Among 10 crystals of three elements, the one with a formation energy of -2.3879 eV/atom, within 0.0800 eV/atom, is sought. The formation energy is calculated for one candidate at a time with AM05 in SIESTA 5.4.2.

The table below summarizes the mean atomic mass of each candidate, which does not need to be calculated.

```
candidate	structure	mean atomic mass (u)
Na8SeS3	Pm-3m	29.92
Si2Ge3Pb	I-4m2	80.21
Zn5Cd3O8	Pm	49.51
Mg3ZnO4	Pm-3m	25.29
MgCd2S3	Immm	57.55
ZnSnO3	R-3	46.42
NbVN2	P-6m2	42.97
InNi9Sn2	P-6m2	73.37
CdSiO3	R32	37.70
Ge5SnPb4	I-4	131.07
```

For crystals of three elements, a higher mean atomic mass has been found in earlier results to go mostly with a higher formation energy, and the selection was guided accordingly.

The search is started with Na8SeS3, which gives -1.0789 eV/atom. With the result above the target, Mg3ZnO4 is selected next for its lower mean atomic mass of 25.29 u. This yields -2.4279 eV/atom. As this value lies within the tolerance of the target, the search among the crystals was concluded with this candidate.